Search over biaxial strain in the (001) plane for a chosen net spin moment per atom of Co3SnC (Pm-3m)

Target: a net spin moment per atom of 0.348 μB for Co3SnC (Pm-3m), within 0.004 μB. Calculations with PBEsol in GPAW search over biaxial strain in the (001) plane. Before these calculations, each structure was relaxed with PBE. Only the settings -2.4, -1.2, 0, +1.2 and +2.4 % are available for runs.

At 0 %, the result is 0.322 μB. The value falls short of the target, and the right direction is not yet clear. At -1.2 %, the result is 0.292 μB. A linear estimate from the last two runs puts the target near +1.0 %. The closest setting, +1.2 %, yields 0.339 μB. The last step went the right way but not far enough. At +2.4 %, further on, the result is 0.350 μB. This is within tolerance of the target, 0.348 μB, and the search ends after four runs. Between runs, interpolation places exactly 0.348 μB near +2.18 %.